The strain normal to the plane of CsLuS2 (P6_3/mmc) was calculated with CP2K at the PBEsol level for several values of the biaxial strain in the (0001) plane, until a value of -0.8 % was reached within 0.2 %. Runs can be performed only at the settings -3, -1.5, +1.5 and +3 %, and no intermediate values are accessible.

A first run at +3 % gave -1.6 %. The value obtained so far was too low. Since a crystal that is stretched in a plane usually gets thinner across it, the search moved to +1.5 %, which gave -0.8 %. Agreement within the tolerance was thereby reached after two runs, and the search was ended.